The question addressed here is at which biaxial strain in the (001) plane the mean nearest-neighbour distance of VPt2Si3 (Pmc2_1) reaches 2.415 Å, within 0.001 Å, and it is answered by PBEsol calculations in VASP. Calculations are available only at -2.4, -1.2, 0, +1.2 and +2.4 %, so the answer can be given only in terms of these settings.

The first setting tried is 0 %, which gives 2.428 Å.

It is established that stretching a crystal usually moves its atoms apart. As the value found up to this point is too high, the search continued at −2.4 %, where the calculation gave 2.415 Å.

This falls within the tolerance around the target of 2.415 Å, so the search closes after two runs.